## Crystals of the NiAs type screened by density

Among 14 crystals of the NiAs type, one is sought whose density lies within 0.30 g/cm³ of 9.69 g/cm³. Each candidate is calculated in turn with PBEsol in VASP 6.6.1.

Below is the known mean atomic mass of every candidate.

| candidate | mean atomic mass (u) |
|---|---|
| CaTe | 83.84 |
| PdSe | 92.70 |
| ZrTe | 109.41 |
| SnC | 65.36 |
| TaN | 97.48 |
| TaS | 106.50 |
| MoP | 63.46 |
| GaAs | 72.32 |
| CuS | 47.80 |
| LuSe | 126.97 |
| SbTe | 124.68 |
| AsTe | 101.26 |
| TiS | 39.96 |
| ScS | 38.51 |

Among crystals of the NiAs type, earlier calculations indicate that a higher mean atomic mass usually goes with a higher density, and the search is guided accordingly.

The calculation of MoP, as first candidate, yields 7.45 g/cm³.

Too low. Moving to a higher mean atomic mass, the search takes PdSe, whose mean atomic mass is 92.70 u, and obtains 8.62 g/cm³.

Linear estimate from the last two results: a mean atomic mass of about 119.44 u. The closest candidate left is SbTe, at 124.68 u, which gives 7.04 g/cm³.

For SbTe the value moved in the wrong direction. The mean atomic mass is thus not the only factor, and further candidates are calculated. Since the value lies below the target, LuSe is chosen for its higher mean atomic mass of 126.97 u. Its result is 9.71 g/cm³.

This is the crystal that was sought, and the search ends.